**Which of the crystals of space group P1 that contain oxygen has the wanted Young's modulus**

I want to find which of 16 crystals of space group P1 that contain oxygen has a Young's modulus of 88 GPa, within 6 GPa. I calculate the Young's modulus one candidate at a time with MACE-MPA-0+D3(BJ) in MACE.

The volume per atom of each candidate is known from earlier calculations:

```
candidate	volume per atom (Å³)
Na2CaZrO4	13.008
SiGe2SnO8	15.536
Na2ZnSnO4	11.624
Si3GeN4O2	12.352
ZrSi3Ge2O12	13.450
SiGe3N4O2	13.369
Sn4S7O	20.552
Al5In3O12	9.625
AlGa5In2O12	11.417
TiVP4O14	13.092
Ca2Al7GaO14	12.698
SiGe2PbN4O2	14.492
Mg3ZnSi2Ge2O12	10.738
Ge2SnS4O2	21.240
Cs2BiSbO4	23.786
HfSiGe2N4O2	14.366
```

The choice is guided by earlier results for crystals of space group P1 that contain oxygen, where a larger volume per atom has mostly come with a lower Young's modulus.

1. I start with Ge2SnS4O2, which gives 38 GPa.
2. Too low, so I move to a smaller volume per atom and pick Sn4S7O (20.552 Å³). The result is 51 GPa.
3. The value falls short, so the next candidate is SiGe2SnO8, with the smaller volume per atom of 15.536 Å³. I get 45 GPa.
4. The result for SiGe2SnO8 moved away from the target, against the rule of thumb, so the volume per atom is not all that counts. I continue the search. To bring the value up I go to a smaller volume per atom: TiVP4O14 at 13.092 Å³ gives 86 GPa.

So this is the one, found after four runs.